This search looks for the share of Si replaced by Ge that brings the density of Si (Ia-3) to 2.82 g/cm³, to within 0.09 g/cm³, using Tersoff in LAMMPS 22 Jul 2025. Because runs can only be performed at 0, 12.5, 50, 87.5 and 100 %, the question comes down to choosing among these settings.

A first calculation at 0 % yields 2.54 g/cm³. The search began at the edge of the range, where the result turned out too low. That narrowed the options to settings on one side only, and the following run, with 50 %, gives 4.27 g/cm³. Fitting a straight line to the last two points puts the target near 8 %. At 12.5 %, the nearest setting available, the result is 3.00 g/cm³. In the end no setting hits the mark. The neighbouring settings 0 % and 12.5 % give results that bracket the target of 2.82 g/cm³, yet neither falls within the tolerance. The closer of the two is 12.5 %, at 3.00 g/cm³, and a straight line between the two results would reach the target at roughly 8 %.

For reference, all of these runs are collected here in the sequence in which they were made.

\begin{tabular}{lr}
\hline
share replaced (\%) & density (g/cm³) \\
\hline
0 & 2.54 \\
50 & 4.27 \\
12.5 & 3.00 \\
\hline
\end{tabular}